Among 16 crystals with the spinel structure, one with a lattice parameter a of 8.0136 Å within 0.1000 Å is sought. PBEsol calculations in VASP, one candidate at a time.

Known mean atomic mass of each candidate:

| candidate | mean atomic mass (u) |
|---|---|
| Cr2AgTe4 | 103.2 |
| Al2NiO4 | 25.2 |
| MgRh2O4 | 42.0 |
| Cr2CdTe4 | 103.8 |
| Rb2MoO4 | 47.3 |
| Ga2CdO4 | 45.1 |
| V2CdSe4 | 75.7 |
| Ti2AlO4 | 26.7 |
| Ga2FeO4 | 37.0 |
| Mg2GeO4 | 26.5 |
| MgSc2O4 | 25.5 |
| TiCu2O4 | 34.1 |
| Hf2SiN4 | 63.0 |
| Ni2CuO4 | 35.0 |
| ZnNi2O4 | 35.3 |
| In2CdS4 | 67.2 |

Among crystals with the spinel structure, those with a higher mean atomic mass have mostly had a larger lattice parameter a in earlier results, which guides the search.

For Hf2SiN4, the first candidate, lattice parameter a is 8.6064 Å. The value is above the target, so the next candidate has a lower mean atomic mass. This is Ga2CdO4 (45.1 u), which gives 8.6368 Å. Against the rule of thumb, the result for Ga2CdO4 moved away from the target. Mean atomic mass alone does not decide it. Search continues. Being too high, the result points towards a lower mean atomic mass, so TiCu2O4 is tried next. Its mean atomic mass is 34.1 u, and it yields 8.3458 Å. Above the target, so a lower mean atomic mass is tried next. Ti2AlO4, at 26.7 u, gives 8.2693 Å. The result is too high, which points to a lower mean atomic mass. The next candidate is therefore Al2NiO4, with a mean atomic mass of 25.2 u, and it gives 8.0707 Å. This crystal is the one looked for, and the search ends here.